We search 12 point defects in crystals that contain zinc for a maximum gap near the Fermi level of 1.047 eV, within 0.040 eV. Each candidate is calculated in turn with PBE in GPAW 26.7.0.

Earlier calculations provide the change in volume per atom for all candidates. They are listed here.

| candidate | crystal structure | defect | change in volume (%) |
|---|---|---|---|
| Zn2TeSe | P-4m2 | Bi-doped, cell of 32 atoms | 0.6 |
| ZnS | P6_3mc | Cd-doped, cell of 32 atoms | 1.6 |
| Zn2Cd2SeS3 | Pm | 12.5% In | 1.3 |
| Zn6SeS5 | P3m1 | Al-doped, cell of 36 atoms | 1.5 |
| Zn4Te3S | P-43m | 12.5% Cu | -1.9 |
| ZnTe | I-4m2 | 6.25% I, −1.2% biaxial strain in the (001) plane | 1.5 |
| ZnSiO3 | R32 | Sb-doped, cell of 40 atoms | 4.0 |
| Li2ZnCdP2 | R3m | 14.3% Bi | 2.6 |
| Mg3Zn3SeS5 | P3m1 | 20% P | 0.9 |
| ZnCd3Te4 | P-43m | Se-doped, cell of 32 atoms | -1.2 |
| Ba4MgZnAs4 | I222 | 25% Cs | 3.7 |
| Zn2PBr | R3m | S-doped, +1% biaxial strain in the (0001) plane, cell of 28 atoms | -0.2 |

In earlier results for point defects in crystals that contain zinc, change in volume per atom and maximum gap near the Fermi level mostly rise together. We pick candidates with this in mind. The first candidate is Sb-doped ZnSiO3. Its maximum gap near the Fermi level comes out at 1.399 eV. The value is above the target, so we pick a smaller change in volume per atom. Li2ZnCdP2 with 14.3% Bi has 2.6 % and gives 0.974 eV. Too low. Next is Ba4MgZnAs4 with 25% Cs, whose change in volume per atom is larger at 3.7 %. The result is 1.074 eV. That is within the tolerance, so this crystal is the one sought. The search took three runs.